Finding the strain along [100] under uniaxial stress that gives Ba2TiNbO6 (P4/mmm) a target uniaxial stress

Calculations with vdW-DF-cx in SIESTA 5.4.2 are used to find out at which strain along [100] under uniaxial stress the uniaxial stress of Ba2TiNbO6 (P4/mmm) equals 3.2 GPa, to within 0.6 GPa. The set of settings for which runs can be carried out is fixed to -2, -1, +1 and +2 %.

Starting at -1 %, the calculation returns -3.0 GPa. The next setting follows from the fact that more stretching needs more tensile stress. Since the value so far is too low, the run is made at +2 %, and the result is 5.5 GPa.

A straight line through the last two runs reaches the target at about +1.2 %. The nearest available setting is +1 %, which gives 2.8 GPa. With this result inside the tolerance, the workflow stops, having used three runs in total.